From 8 crystals that contain tin, a crystal with a mean nearest-neighbour distance of 2.818 Å, within 0.030 Å, is to be found. Candidates are calculated singly with r2SCAN in VASP.

For each candidate, the known mean atomic mass is given in the following table.

| candidate | mean atomic mass (u) |
|---|---|
| Y5Sn3 (P6_3/mcm) | 100.08 |
| TiSnPb2O6 (R3m) | 67.70 |
| Si5Ge3Sn2 (Cm) | 59.57 |
| LiNi3Cu3Sn (Amm2) | 61.55 |
| GeSnN2 (I-42d) | 54.84 |
| Sc2Cd3SnO8 (Cm) | 48.13 |
| Au5PdSn2 (Pmm2) | 166.09 |
| ZnSn3S4 (Pm-3m) | 68.72 |

Earlier results for crystals that contain tin show that those with a higher mean atomic mass mostly have a larger mean nearest-neighbour distance. This is used to guide the choice of candidates.

The first candidate is Sc2Cd3SnO8, with a mean nearest-neighbour distance of 2.085 Å.

The result is too low. Y5Sn3, whose mean atomic mass is higher at 100.08 u, follows and gives 3.113 Å.

The result is too high. ZnSn3S4, whose mean atomic mass is lower at 68.72 u, follows and gives 2.819 Å.

This matches 2.818 Å within the tolerance, so the search is concluded with this crystal.